Which of 10 films that contain tin has an electron affinity of 3.208 eV, within 0.100 eV? The electron affinity is calculated with LAK in VASP, one candidate at a time. The structures were relaxed beforehand with PBE. Known values of band gap from earlier calculations:

| candidate | crystal structure | film | band gap (eV) |
|---|---|---|---|
| SnS(010) | Pnma | 8.0 Å | 1.41 |
| ZnSn2O5(001) | Cmcm | 15.6 Å | 1.18 |
| CdSnO3(001) | Pnma | 11.1 Å | 1.15 |
| Ge2Sn2Te3Se(010) | Cm | 10.8 Å | 0.76 |
| SiGe2Sn(11-20) | R3m | 4.2 Å, H-capped | 2.29 |
| TiSnPb2O6(100) | I4/m | 8.5 Å | 2.16 |
| MgSn2O3(010) | P2_1/m | 8.0 Å | 1.75 |
| SrSnSe2(11-20) | R-3m | 8.8 Å | 1.85 |
| ZrSnO4(001) | I4_1/amd | 3.4 Å | 0.93 |
| Cs2SnI6(111) | Fm-3m | 20.9 Å | 0.85 |

For films that contain tin, earlier results link a larger band gap to lower values of electron affinity in most cases, which guides the choice of candidate.

The first result, for CdSnO3(001), is 5.785 eV. This is above the target. A candidate with a larger band gap should help, and SiGe2Sn(11-20) has one, at 2.29 eV. Its result is 2.914 eV. Linear estimate from the last two results: a band gap of about 2.17 eV. Next is TiSnPb2O6(100), nearest at 2.16 eV, giving 3.990 eV. For a target of 3.208 eV, the search rule and the results so far narrow the band gap to between 2.16 eV and 2.29 eV. No untried candidate lies in this interval, so the search stops here. The closest result remains 2.914 eV, for SiGe2Sn(11-20).